# Finding a target density among crystals that contain oxygen

Search among 9 crystals that contain oxygen for a density of 4.889 g/cm³, tolerance 0.100 g/cm³. Each candidate run separately with vdW-DF-C09 in SIESTA. Known mean atomic mass for each candidate:

| candidate | structure | mean atomic mass (u) |
|---|---|---|
| BaNb2SnO6 | P4/mmm | 54 |
| KNbO3 | R3m | 36 |
| MgZn2O3 | P3m1 | 34 |
| InSi2SbO8 | I-4m2 | 35 |
| NbMnO4 | I-4m2 | 35 |
| VWO4 | P-6m2 | 50 |
| SrHfO3 | I4/mcm | 63 |
| Al2MoO6 | P-31m | 27 |
| Ba2ZrPbO6 | P4/mmm | 67 |

Earlier results on crystals that contain oxygen: mean atomic mass and density mostly rise together. A higher mean atomic mass usually means a higher density. This guides which candidate to try.

First candidate: BaNb2SnO6. Density: 6.658 g/cm³. Too high. Next comes InSi2SbO8, whose mean atomic mass is lower at 35 u. Its result is 5.259 g/cm³. Linear estimate: mean atomic mass near 30 u. Nearest remaining candidate is Al2MoO6, at 27 u. Got 4.818 g/cm³. Al2MoO6: 4.818 g/cm³. On target. Finished.